Share of Li replaced by Zn as a means of setting the bulk modulus of Li (hcp)

Using Quantum ESPRESSO 7.5 and PBEsol, a series of runs was performed on Li (hcp) to locate the share of Li replaced by Zn at which its bulk modulus equals 43.4 GPa within 3.0 GPa. Results can be obtained at 0, 12.5, 50, 75 and 100 %, but not at intermediate or further settings.

A first calculation at 100 % gives a value of 75.5 GPa. The value from the first run, taken at an end of the range, was too high. Since the search cannot go further in that direction, it proceeds to 50 %, where the value is 43.5 GPa. The result is within the tolerance, so no further runs are needed. The search required two runs in total.